## Finding the strain along [0001] under uniaxial stress at which Ga2In2AsP3 (R3m) reached the volume per atom we wanted

What we set out to find was the strain along [0001] under uniaxial stress that brought the volume per atom of Ga2In2AsP3 (R3m) to 24.02 Å³ within 0.02 Å³, using r2SCAN calculations in VASP. Only the settings 0, +1, +2 and +3 % are admissible for the calculations.

Our first try was at 0 %, which came out at 23.59 Å³.

At this point the value was too low. We knew that stretching a crystal usually gives it more volume, so we moved to +1 %, which gave 23.73 Å³.

From the last two runs, a linear estimate gave about +3.1 %. We could not run exactly there, so we took +3 % and got 24.01 Å³.

This was close enough to 24.02 Å³, so no further runs were needed.